Which of the crystals of two elements meets a target density

Among 11 crystals of two elements, one with a density of 4.521 g/cm³, within 0.200 g/cm³, is sought. Each candidate gets a separate rVV10 calculation in Quantum ESPRESSO.

Known mean atomic masses of the candidates:

```
candidate    structure  mean atomic mass (u)
LaAs         rock salt                106.92
CdS        zinc blende                 72.23
ScRu         CsCl type                 73.01
PbBr2           P6_3mc                122.34
NbW7             Im-3m                172.47
Ti2O3             R-3c                 28.75
SiC        zinc blende                 20.05
HgS             P6_3mc                116.33
SnS2            P6_3mc                 60.94
SnCl4             P2/c                 52.10
AlN          rock salt                 20.49
```

Among crystals of two elements, earlier results link a higher mean atomic mass to a higher density in most cases. The search uses this.

1. The first candidate is NbW7, with a density of 17.298 g/cm³.
2. The value exceeds the target, which points to a lower mean atomic mass. AlN, with 20.49 u, gives 3.942 g/cm³.
3. A linear estimate gives a mean atomic mass of about 27.08 u for the target. Among those left, Ti2O3 with 28.75 u is closest, and its value is 4.478 g/cm³.

This is the crystal the search was looking for.